## Matching a required formation energy within a set of crystals that contain indium

Using VASP 6.6.1 at the PBE level, I search 13 crystals that contain indium for a formation energy of −1.5474 eV/atom, with a tolerance of 0.0300 eV/atom, calculating one candidate at a time. I start from the volume per atom values of the candidates, known from earlier calculations and collected in the following table.

\begin{tabular}{lrr}
\hline
candidate & structure & volume per atom (Å³) \\
\hline
In2CuPS2 & I-4m2 & 23.38 \\
AlGaIn4Sb6 & P3m1 & 34.36 \\
Ga2InSb2As & I-4m2 & 29.92 \\
InAlN2 & Pmn2\_1 & 13.08 \\
YIn3Te4 & I422 & 29.66 \\
Sc10GaInN12 & C2/m & 11.54 \\
AlIn5P6 & P3m1 & 25.43 \\
In3Cu5O4 & Cm & 16.56 \\
InMo6As & Pm-3 & 16.00 \\
In3Sb2P & I4/mmm & 26.59 \\
In2SnTe2S2 & I-4m2 & 28.35 \\
Al2GaIn4BSb8 & Cm & 31.58 \\
Sc2GaInN4 & Fmmm & 11.57 \\
\hline
\end{tabular}

In earlier results for crystals that contain indium, candidates with a larger volume per atom mostly showed a higher formation energy. I choose the next candidate accordingly.

1. The first candidate is In3Sb2P, for which I obtain 0.0634 eV/atom.
2. The value lies above the target, so I select Sc10GaInN12, with a smaller volume per atom of 11.54 Å³. I find −1.5404 eV/atom.

The value agrees with −1.5474 eV/atom within the tolerance, so this crystal is the answer to the search.